Finding the strain along [010] under uniaxial stress at which Nb8C3N5 (Amm2) reaches a target volume per atom

The question addressed here is the strain along [010] under uniaxial stress needed for the volume per atom of Nb8C3N5 (Amm2) to reach 10.906 Å³ within 0.008 Å³. It is answered by PBEsol calculations run in Quantum ESPRESSO. Calculations are available only at 0, +0.75, +1.5 and +2.25 %.

A first calculation at 0 % yields 10.854 Å³.

It is known that stretching a crystal usually gives it more volume. Given a result that is too low, the search continued with +1.5 %, which gave 10.963 Å³.

A straight line through the last two runs reaches the target at about +0.72 %. The nearest available setting is +0.75 %, which gives 10.908 Å³.

The result is close enough to 10.906 Å³ to lie within the tolerance, so the search stops here.